## Matching a required maximum atomic spin moment among crystals of two elements

Which of 9 crystals of two elements reaches a maximum atomic spin moment of 3.1 μB, within 0.1 μB? Candidates are calculated one after another with revTPSS in VASP.

The volume per atom of each candidate is known from earlier calculations and is listed below.

| candidate | structure | volume per atom (Å³) |
|---|---|---|
| Mn2Sn | P6_3/mmc | 15.4 |
| MnAu3 | Cu3Au type | 16.6 |
| NdO | rock salt | 15.5 |
| FeCo | CsCl type | 11.1 |
| RuMo | CsCl type | 14.8 |
| CoPt | R-3m | 13.1 |
| CoRh | R-3m | 12.2 |
| CoPd | WC type | 12.8 |
| Fe3Sn | Cu3Au type | 13.3 |

For crystals of two elements, earlier results link a larger volume per atom to a larger maximum atomic spin moment in most cases. This trend guides which candidate comes next.

First run: RuMo, giving 0.4 μB. To raise the value, MnAu3 (volume per atom 16.6 Å³, so larger) is tried: 4.1 μB. Estimating linearly, the target corresponds to a volume per atom of about 16.1 Å³. NdO, at 15.5 Å³, is run next and gives 3.1 μB. The result lies within the tolerance, so the search stops at this crystal.